## Finding the shear strain between [001] and [110] for a target band gap in MgTe (zinc blende)

This search concerns MgTe (zinc blende) and its band gap. The target is 3.114 eV, with a tolerance of 0.010 eV. The setting to vary is the shear strain between [001] and [110], and the runs use HSE06 in the unnamed code. All structures had already been relaxed with r2SCAN. This is a different method from the one used for the values. The available settings are limited to 0, +2.25, +4.5 and +6.75 %.

We begin with a run at 0 %. This gives 3.277 eV.

With the starting setting at the edge of what is available and its result above the target, the search can only proceed in one direction. It moves to +4.5 %, where the calculation returns 3.113 eV.

The result falls inside the tolerance. The search is complete.

By interpolation, the setting for exactly 3.114 eV is about +4.47 %.